Which of 12 point defects in crystals that contain selenium has a change in volume per atom of 1.61 %, within 0.20 %? Candidates are calculated one after another with HISS in the unnamed code.

Below, the distance to the site's neighbours of each candidate is given as found in earlier calculations.

| candidate | crystal structure | defect | mean distance to neighbours (Å) |
|---|---|---|---|
| Cu3AsSe4 | I-42m | Mo-doped, cell of 32 atoms | 2.3473 |
| InCuSe2 | I-42d | 25% Sb | 2.7505 |
| SrAgBiSe3 | P2_1/m | Hf-doped, cell of 24 atoms | 2.7387 |
| InAgSe2 | I-42d | S-doped, cell of 40 atoms | 2.5250 |
| Ag2HgSiSe2S2 | C2 | O-doped, cell of 32 atoms | 1.5751 |
| MgMnCr4Se8 | F-43m | Ti-doped, cell of 28 atoms | 2.6117 |
| GaCuSe2 | I-42d | Cr-doped, cell of 32 atoms | 2.5574 |
| Cu2ZnSnSe4 | I-42m | Nb-doped, cell of 40 atoms | 2.4766 |
| CdHg2Se2S | Cmc2_1 | Te-doped, cell of 36 atoms | 2.7656 |
| Ti5Se4 | I4/m | Te-doped, cell of 27 atoms | 2.7404 |
| CdAg2SnSe2S2 | Fmm2 | O-doped, cell of 32 atoms | 2.2673 |
| CuAgHgSiSe4 | I-4 | Zn-doped, cell of 32 atoms | 2.5379 |

In earlier results for point defects in crystals that contain selenium, crystals whose distance to the site's neighbours is larger mostly had a larger change in volume per atom. The search follows this rule within the family. Starting with S-doped InAgSe2 gives −0.65 %. The value is below the target. A candidate with a larger distance to the site's neighbours, Te-doped CdHg2Se2S at 2.7656 Å, gives 1.81 %. With this result, the crystal sought has been found, and the search stops after two runs.